Calculations with optB86b-vdW, performed in VASP, are used to find the biaxial strain in the (0001) plane that brings the density of states near the Fermi level of V2Se3S (P3m1) to 0.503 states/eV per atom within 0.005 states/eV per atom. Structural relaxation was carried out with PBE+D3(BJ) before the calculations reported here. Only the settings -2, -1, 0, +1 and +2 % could be sampled in the runs.

A first run at 0 % gives 0.475 states/eV per atom. The result falls short of the target. The direction of change cannot be inferred from one run alone, so a second run is made at -1 %. It gives 0.502 states/eV per atom. The result therefore agrees with the target of 0.503 states/eV per atom within the tolerance, so no further runs were made. In total, two runs were required.